**Pressure as a control parameter for the density of C (P6_3/mmc)**

Calculations at the LDA level with SIESTA were used to find the pressure for which the density of C (P6_3/mmc) equals 2.47 g/cm³ to within 0.01 g/cm³. The search is limited to the values 0, 2, 4 and 8 GPa, at which calculations can be performed.

At 8 GPa, a value of 2.62 g/cm³ was obtained. The value obtained so far was too high. Since pressure raises the density, the search moved to 4 GPa, which gave 2.53 g/cm³. A straight line through the last two runs reaches the target at about 1.3 GPa. The nearest available setting, 2 GPa, gave 2.47 g/cm³. The target of 2.47 g/cm³ is thus met within the tolerance, and the search was concluded after three runs.